**Selecting from crystals that contain nickel by their densities**

The task is to find, among 11 crystals that contain nickel, one whose density is 4.751 g/cm³ within 0.300 g/cm³. Candidates are calculated one by one with WC, using Quantum ESPRESSO. As a guide, the known mean atomic mass of each candidate is collected in the table that follows.

| candidate | structure | mean atomic mass (u) |
|---|---|---|
| NiRu | P4/mmm | 79.9 |
| NiBiO3 | R-3c | 63.1 |
| NiPt | P4/mmm | 126.9 |
| Ni3Pt | Cu3Au type | 92.8 |
| NiSi2 | fluorite | 38.3 |
| MnCoNiRu | Pmmm | 68.4 |
| Ni2Pd | CdI2 type | 74.6 |
| NiCu | P4/mmm | 61.1 |
| ScNiSb | half-Heusler | 75.1 |
| Li2InNi | F-43m | 46.8 |
| Ni2Ge | P6_3/mmc | 63.3 |

In the search that follows, one guide is the trend seen earlier for crystals that contain nickel: where the mean atomic mass is higher, the density is mostly higher as well.

The search starts with MnCoNiRu. Its density is 10.057 g/cm³. Being too high, the value points to a lower mean atomic mass. Accordingly, NiSi2 (38.3 u) is calculated next, giving 4.837 g/cm³. That matches the target of 4.751 g/cm³ within the tolerance, so this is the crystal that was looked for.